The task is to find, among 10 crystals of two elements, a crystal with a Young's modulus of 66 GPa, within 5 GPa. We calculate the Young's modulus for one candidate after another, with MEAM in LAMMPS.

From earlier calculations, the volume per atom of each candidate is already known. The values are listed below.

| candidate | structure | volume per atom (Å³) |
|---|---|---|
| Co5Pd3 | Amm2 | 12.585 |
| FeCo3 | Fm-3m | 11.288 |
| CoNi2 | CdI2 type | 10.971 |
| MgAl4 | C2/m | 17.775 |
| Ni5Pd2 | C2/m | 12.225 |
| CoCu3 | Cu3Au type | 11.794 |
| CoNi3 | Cmmm | 10.977 |
| FePd3 | Pmmm | 14.255 |
| Ni7Pd | Pmmm | 11.499 |
| Ni5Pd | P2/m | 11.726 |

Earlier results for crystals of two elements show that those with a larger volume per atom mostly have a lower Young's modulus. We use this to guide the choice of candidates. We begin with Ni5Pd, which gives 212 GPa. This is too high, so we turn to a crystal with a larger volume per atom: FePd3, whose volume per atom is 14.255 Å³. It gives 126 GPa. We are above the target, and a crystal with a larger volume per atom comes next: MgAl4, at 17.775 Å³. Its result is 66 GPa. That matches the target of 66 GPa, so this is the crystal we wanted, and the search is complete after three runs.